# Adjusting strain along [111] under uniaxial stress to reach a target band gap in KTaO3 (cubic perovskite)

Calculations at the G0W0@PBE level in ABINIT are used here to find at which strain along [111] under uniaxial stress the band gap of KTaO3 (cubic perovskite) equals 3.28 eV, within 0.01 eV. Before these calculations, all structures were relaxed with PBE. We can run the calculations at -4.5, -3, -1.5 and 0 %, and at no other settings.

The search begins at -4.5 %, which gives 3.17 eV. Too low at the extreme setting means the remaining settings are all on one side. The next run uses -1.5 % and returns 3.29 eV.

The search is complete after two runs, since the value meets the tolerance. For exactly 3.28 eV, the interpolated setting is about -1.75 %.